The task was to determine at which biaxial strain in the (0001) plane ZnCdO2 (P3m1) has a volume per atom of 14.792 Å³ to within 0.030 Å³. I answered it with PET-OMat-S runs in UPET 0.3.1. In this setup, runs are possible only at -2, -1, 0, +1 and +2 %.

I started at -2 % and obtained 14.289 Å³. So far the result is too low. It is known that stretching a crystal usually gives it more volume. On that basis I continued with -1 %, which gave 14.453 Å³. A straight line through the last two runs reaches the target at about +1.1 %. The nearest available setting is +1 %, which gave 14.788 Å³. The result lies within the tolerance of the target, so no further runs are needed.

Below I list the complete set of runs described so far, ordered as they were made.

```
strain (%)  volume per atom (Å³)
-2                        14.289
-1                        14.453
1                         14.788
```